We want the share of Si replaced by Ga at which the lattice parameter a of Si4GeC3 (P-43m) comes to 4.678 Å, give or take 0.002 Å, and we are finding it with PET-OMAD-S in UPET. Only 0, 6.25, 12.5 and 25 % are open to us as settings for the runs.

The first run, at 25 %, gives 4.697 Å. A value that is too high from the very end of the range narrows things down to one side. Our next run therefore used 6.25 %, and it returned 4.670 Å.

Following a straight line through the last two runs, the target should be near 11.8 %. At 12.5 %, the nearest setting available, we get 4.678 Å. This meets the target of 4.678 Å within the tolerance, and the search is finished.